**Selection from films that contain titanium by density of states near the Fermi level**

Target: a density of states near the Fermi level of 0.9 states/eV per atom within 0.1 states/eV per atom, among 13 films that contain titanium. Each candidate was calculated individually with PBE using VASP.

The candidates and their mean nearest-neighbour distances, as obtained in earlier calculations, are as follows.

| candidate | crystal structure | film | mean nearest-neighbour distance (Å) |
|---|---|---|---|
| ZrTiSi4(110) | F222 | 6.4 Å | 2.5038 |
| ZrHfTiN3(010) | Imm2 | 4.5 Å | 2.1717 |
| TiNbAl6(010) | C2/m | 3.8 Å | 2.6652 |
| Ti3CN2(10-10) | P-3m1 | 5.2 Å | 1.9355 |
| TiTaNbC3(010) | Imm2 | 4.4 Å | 2.1386 |
| TiCuGe(100) | Cmcm | 7.5 Å | 2.5046 |
| TiTaSi2(100) | – | 7 Å, Ti at the surface | 2.5867 |
| ZrTi5N6(100) | C2/m | 19.5 Å | 2.1035 |
| TiTaW2(010) | – | 9 Å, Ti at the surface | 2.7059 |
| TiVO4(100) | I-4m2 | 5.7 Å | 1.8494 |
| HfTiC(100) | Cmmm | 7.1 Å | 2.1546 |
| TiPt(100) | Pmma | 11.6 Å | 2.6927 |
| TiBeB(11-20) | P-6m2 | 9.8 Å | 2.0195 |

Within films that contain titanium, earlier results link a larger mean nearest-neighbour distance to a higher density of states near the Fermi level in most cases. The candidates were chosen on this basis.

1. The calculation for TiTaNbC3(010), taken first, yields 0.4 states/eV per atom.
2. Too low. Moving to a larger mean nearest-neighbour distance, the next candidate is TiTaSi2(100) (2.5867 Å), which yields 0.7 states/eV per atom.
3. The value lies below the target. TiTaW2(010), whose mean nearest-neighbour distance is larger at 2.7059 Å, was calculated next and gives 1.4 states/eV per atom.
4. Connecting the last two results by a straight line gives a mean nearest-neighbour distance of about 2.6208 Å for the target. The next candidate, TiNbAl6(010) (2.6652 Å), gives 0.9 states/eV per atom.

The result matches the target of 0.9 states/eV per atom within the tolerance, so this is the crystal sought.